Finding the pressure that gives CrReO6 (P4/mmm) a target density

The question is which pressure brings the density of CrReO6 (P4/mmm) to 5.632 g/cm³ within 0.010 g/cm³. I calculate this with PBE in VASP 6.6.1. The available settings are 0, 2.5, 5 and 10 GPa, and I have no runs between them.

The first run, at 2.5 GPa, gives 5.460 g/cm³. So far the result is too low, and pressure raises the density. I therefore tried 5 GPa next and got 5.521 g/cm³.

From a straight line through the last two points, the target should lie at about 9.5 GPa. The closest setting I can use is 10 GPa, and it gives 5.636 g/cm³. This falls within the tolerance, so I ended the search.

Here is the complete set of runs, in the sequence in which I performed them.

\begin{tabular}{lr}
\hline
pressure (GPa) & density (g/cm³) \\
\hline
2.5 & 5.460 \\
5 & 5.521 \\
10 & 5.636 \\
\hline
\end{tabular}